Which pressure gives H4C8N (P-1) an effective electron mass of 1.590 mₑ, within 0.040 mₑ? Calculations with rVV10 in VASP 6.6.1 settle this. The workflow accepts only 0, 1, 2, 3 and 4 GPa as settings, so the answer has to come from this list.

We begin with 0 GPa, which gives 2.204 mₑ. We begin at the edge of the range and get a value that is too high. This leaves one direction open, so we continue with 1 GPa and obtain 1.913 mₑ.

Fitting a straight line to the last two runs puts the target near 2.1 GPa. We take 2 GPa, the closest setting, which yields 1.714 mₑ. A straight line through the last two points meets the target at roughly 2.6 GPa. At 3 GPa, the nearest setting, we get 1.575 mₑ. This lies within the tolerance, so the search stops here after four runs.